The mean nearest-neighbour distance of AlWMo2N4 (Cm) should come to 1.946 Å, within 0.001 Å. Runs with PBE in the unnamed plane-wave code search for the biaxial strain in the (001) plane that gives it. Calculations can be done at 0, +0.75, +1.5 and +2.25 % and at no other settings.

The search starts at 0 %, which gives 1.940 Å. The current result is too low. This points to +1.5 %, because stretching a crystal usually moves its atoms apart, and the run at +1.5 % gives 1.946 Å. That is close enough to the target of 1.946 Å, and the search stops after two runs.